Finding the pressure that gives MgZnAsF (P3m1) a chosen lattice parameter a

The goal is a lattice parameter a of 4.4845 Å for MgZnAsF (P3m1), with a tolerance of 0.0100 Å. We vary the pressure and calculate each case with PBEsol in the unnamed code. The available settings are limited to 0, 2, 4 and 6 GPa. Other settings cannot be computed.

We start at 0 GPa. The result is 4.5702 Å.

Here the result is too high. Since pressure usually shortens the lattice parameters, we can tell where to look rather than guess. The next run uses 4 GPa, and it yields 4.4157 Å.

From the last two points, a straight line predicts the target at roughly 2.2 GPa. At 2 GPa, the nearest available setting, we get 4.4842 Å.

That value is near enough to the target, so we stop after three runs.

All runs mentioned above are shown in the table below. Their order follows the order of the work.

| pressure (GPa) | a (Å) |
|---|---|
| 0 | 4.5702 |
| 4 | 4.4157 |
| 2 | 4.4842 |